At which thickness of a film with (100) faces does the mean nearest-neighbour distance of PdPt (C2/m) equal 2.755 Å, within 0.001 Å? PBE calculations in VASP 6.6.1 are used to answer this. Runs are available at 4.6, 9.1, 13.7 and 18.2 Å and at no intermediate or further settings.

Starting at 18.2 Å, the calculated value is 2.768 Å.

With the first run at the edge of the range giving too high a value, the search could only move in one direction. 13.7 Å was therefore used next and gave 2.767 Å.

The direction was right, but a larger step is needed. At 9.1 Å, the result is 2.764 Å.

Since the value moved toward the target but did not reach it, the next run is at 4.6 Å, further in the same direction. It gives 2.756 Å.

This is within the tolerance, so the search ends after four runs.